Here is the search for a mean nearest-neighbour distance of 2.7489 Å, within 0.0400 Å, among 11 crystals of space group Cm. The mean nearest-neighbour distance was calculated for one candidate at a time, with r2SCAN in GPAW 26.7.0.

Here are the candidates with their mean atomic mass, which we already know:

```
candidate,mean atomic mass (u)
Si2Sn2SO7,36
Hf5Se3S,129
Al2SiGeO7,24
Al5NiCu,37
Cd3HgSe2S2,95
TaNbMo2As8,89
Sc3AlInN5,35
MgTiO3,24
Pb2TeS,144
W3Si5Ge,85
Hg5Se2S3,126
```

For crystals of space group Cm, previous results suggest that where the mean atomic mass is higher, the mean nearest-neighbour distance is mostly larger too. I let that guide the search. The first candidate was TaNbMo2As8, with a mean nearest-neighbour distance of 2.5777 Å. Too low, so I moved to a crystal with a higher mean atomic mass, namely Cd3HgSe2S2 (95 u), which gave 2.5839 Å. Since the result is below the target, I picked Hg5Se2S3, whose mean atomic mass is higher, at 126 u. It came out at 2.5916 Å. Being below the target, this pointed towards a higher mean atomic mass, so I took Pb2TeS next, with a mean atomic mass of 144 u, and got 2.8889 Å. Fitting a straight line to the last two results gives a mean atomic mass of 136 u or so for the target. Among the rest, Hf5Se3S is closest at 129 u, and its value came to 2.6964 Å. I've come to the end of the search without finding a match. Going by the results so far and the rule we've been searching by, the crystal we want should have a mean atomic mass between 129 u and 144 u, but none of the candidates I haven't yet tried falls in that range. Over five runs in all, the nearest I got was Hf5Se3S, at 2.6964 Å.